**Search among crystals of space group P-6 that contain nitrogen for a given maximum zone-centre phonon frequency without LO shift**

Using PET-OMat-S in UPET, the maximum zone-centre phonon frequency without LO shift is calculated for candidates from 13 crystals of space group P-6 that contain nitrogen in turn until one lies within 9.0 cm⁻¹ of 698.0 cm⁻¹. For each candidate, the bulk modulus from earlier calculations is given below.

```
candidate    bulk modulus (GPa)
ZrTa2Nb2WN6                 280
ZrVRuN3                     234
Ba3Sr3V2N6                   29
HfCrN2                      227
VW2N3                       302
NbMoN2                      296
V3Al3N8                     163
HfNbN2                      254
HfMoN2                      274
Ta2CrN3                     275
V3In3N8                     106
Si3Pb3N8                     98
TaVCN                       278
```

The candidates are crystals of space group P-6 that contain nitrogen. For such crystals of space group P-6 that contain nitrogen, earlier results link a higher bulk modulus with a lower maximum zone-centre phonon frequency without LO shift in most cases. The choice relies on this link.

ZrVRuN3 is calculated first and gives 615.5 cm⁻¹.

The value falls short of the target, so the search moves to a lower bulk modulus. V3Al3N8, at 163 GPa, gives 915.5 cm⁻¹.

Joining the two most recent results by a straight line indicates a bulk modulus of about 214 GPa. Among those left, HfCrN2 (227 GPa) lies nearest and gives 695.8 cm⁻¹.

This is within the tolerance. The search ends after three runs with this crystal.